The target is a transverse speed of sound of 2.93 km/s, with a tolerance of 0.05 km/s. There are 10 crystals that contain nickel to choose from. We calculate them one at a time, with HISS in the unnamed code. We already know the mean atomic mass of each candidate. They are shown in the table below.

| candidate | structure | mean atomic mass (u) |
|---|---|---|
| Sr2NiCuSb2 | P-6m2 | 90.2 |
| Sr2NiCuAs2 | P-6m2 | 74.6 |
| NiGe2 | fluorite | 68.0 |
| Ti4Ni3PtGe4 | P-43m | 71.1 |
| NiCuPd4Sn2 | Pmmm | 98.2 |
| Sr2NiCuP2 | P-6m2 | 59.9 |
| NiMo3 | Pm-3n | 86.6 |
| NiSi2 | fluorite | 38.3 |
| Ti4NiPt3Ge4 | P-43m | 93.8 |
| TiNiGe | half-Heusler | 59.7 |

The mean atomic mass is a good guide here. For crystals that contain nickel, earlier results show that a higher mean atomic mass mostly means a lower transverse speed of sound. We choose candidates with this in mind.

1. Let us begin with NiGe2. Its transverse speed of sound is 2.27 km/s.
2. The target is higher than this. We move to a crystal with a lower mean atomic mass. That is NiSi2, at 38.3 u. The result is 3.45 km/s.
3. The target is lower than this. We move to a crystal with a higher mean atomic mass. That is TiNiGe, at 59.7 u. The result is 3.82 km/s.
4. The result for TiNiGe is a surprise. It lies further from the target, although the mean atomic mass suggested otherwise. The mean atomic mass is not the only factor. The search continues. Since the result was above the target, we moved to a higher mean atomic mass and took Sr2NiCuP2 (59.9 u), which gave 2.97 km/s.

So this crystal matches the target of 2.93 km/s. We can stop the search now.